Which of 9 crystals of space group R3 has a formation energy of −1.7900 eV/atom, within 0.1000 eV/atom? We calculate the formation energy one candidate at a time with PBEsol in GPAW. From earlier calculations, the candidates have the following values of mean nearest-neighbour distance.

| candidate | mean nearest-neighbour distance (Å) |
|---|---|
| Pt4SbAs7 | 2.47 |
| HfNiBi2O6 | 2.10 |
| Na2BiSbO6 | 2.06 |
| VCo3Si3Ge | 2.31 |
| Cd2SiGeO6 | 1.90 |
| MgHf2ZnO6 | 2.04 |
| Mg2HfSnO6 | 2.04 |
| Zn2CdO3 | 2.00 |
| LuScAlInO6 | 2.00 |

In earlier results for crystals of space group R3, candidates with a larger mean nearest-neighbour distance were mostly those with a higher formation energy. This informs which one we try next.

Mg2HfSnO6 comes first, and its formation energy is −2.6614 eV/atom. Since the value falls short, we try HfNiBi2O6, whose mean nearest-neighbour distance is larger at 2.10 Å. It gives −1.7470 eV/atom. This crystal fits the search, and no further candidates need to be checked.